Searching among crystals that contain chlorine for a given density

This section searches 11 crystals that contain chlorine for a crystal with a density of 2.17 g/cm³, to within 0.20 g/cm³. Each candidate in turn is calculated in UPET with PET-MAD-S 1.6.

The following table gives the mean atomic mass, known already, for all candidates.

```
candidate	mean atomic mass (u)
Tl2BrCl (P4mm)	131.0
CsHgCl3 (cubic perovskite)	88.0
Cs2CdPbCl6 (Fm-3m)	79.8
BaHfCCl (R3m)	90.8
BaSrLi2Cl6 (P4/mmm)	45.2
Ba2CuClO2 (R-3m)	67.6
KSn2Cl5 (I4/mcm)	56.7
NaBCl4 (Cmcm)	29.3
Na2Zr3Cl8 (R3m)	46.4
CsRbSCl6 (F-43m)	51.5
Cs2AgAsCl6 (P4/mmm)	66.1
```

Among crystals that contain chlorine, a higher mean atomic mass has mostly gone together with a higher density in earlier results, and the search makes use of this.

Calculated first, BaHfCCl has a density of 7.31 g/cm³.

Being too high, the value points to a lower mean atomic mass. Accordingly, NaBCl4 (29.3 u) is calculated next, giving 2.03 g/cm³.

This crystal is the one sought, and the search ends after two runs.